# Selecting point defects in crystals that contain indium by maximum gap near the Fermi level

Among 11 point defects in crystals that contain indium, the target is a maximum gap near the Fermi level of 0.68 eV to within 0.05 eV. Calculations use PBEsol in VASP and treat one candidate at a time.

The table below lists the distance to the site's neighbours of every candidate, taken from earlier calculations.

```
candidate   crystal structure                      defect  mean distance to neighbours (Å)
InAlSb2                 P-4m2  Ge-doped, cell of 32 atoms                             2.55
YSc2InN4                 P2/m                       25% O                             2.35
GaIn3P4                 P-43m                    12.5% Te                             2.81
Sc3InO6                    R3  Hg-doped, cell of 40 atoms                             2.31
Al3InN4                 P-43m  As-doped, cell of 32 atoms                             2.32
Y4AlInN6                 P3m1                     5.56% C                             2.36
In2O3                    R-3c  Zr-doped, cell of 30 atoms                             2.13
Al2GaIn2P5                R3m   S-doped, cell of 30 atoms                             2.48
AlInP2                    R3m  Mg-doped, cell of 28 atoms                             2.53
AlInCdO4                 Imma  Ga-doped, cell of 28 atoms                             1.96
Al2GaInN4               P-42m                    12.5% Zn                             2.03
```

Earlier results show a trend for point defects in crystals that contain indium. Those whose distance to the site's neighbours is larger mostly have a smaller maximum gap near the Fermi level, and this guides the selection.

First, Ge-doped InAlSb2 is calculated. Its maximum gap near the Fermi level is 0.49 eV. Too low. Next is S-doped Al2GaIn2P5, whose distance to the site's neighbours is smaller at 2.48 Å. Result: 0.65 eV. This value matches the target of 0.68 eV within the tolerance, so the search ends with this crystal.